Searching crystals that contain oxygen for a target density

Among 11 crystals that contain oxygen, the one with a density of 4.80 g/cm³, within 0.10 g/cm³, is sought. The density is calculated for one candidate at a time, with PET-OMAD-S in UPET 0.3.1. The mean atomic mass of each candidate is available beforehand. It is shown here.

```
candidate   structure  mean atomic mass (u)
TiSi3O8          Cmmm                 21.68
InHO2          Pmn2_1                 36.96
Co2Sb2SO           Pm                 68.24
ZrHf2TiO8         R3m                 52.01
SrHfAl2O6      P4/mmm                 41.61
Mg3ZnGe2O8       R-3m                 29.40
In2CoAg3O6       C2/m                 59.01
BaSrZr2O6      P4/mmm                 50.34
CaZnC2O6          R-3                 22.55
Mg5ZnO6          C2/m                 23.57
TiNbO4           Cmmm                 34.13
```

Earlier results for crystals that contain oxygen show that those with a higher mean atomic mass mostly have a higher density. This is used to guide the choice.

The first choice is Co2Sb2SO, with a result of 7.48 g/cm³. The result is too high. A lower mean atomic mass is therefore sought. SrHfAl2O6 is chosen (41.61 u), and it gives 6.96 g/cm³. Too high a value is found. Next comes TiSi3O8, whose mean atomic mass is lower, at 21.68 u. The result is 4.25 g/cm³. From a straight line through the last two results, about 25.72 u is expected for the mean atomic mass. Mg5ZnO6 is nearest among those left, with 23.57 u. It gives 4.15 g/cm³. The result for Mg5ZnO6 does not follow the rule of thumb. It is further from the target. More than the mean atomic mass must matter. The search continues. Since the value lay below the target, the next candidate was Mg3ZnGe2O8, which has a higher mean atomic mass of 29.40 u, and its calculation returned 4.81 g/cm³. This crystal meets the requirement. The search is finished after five runs.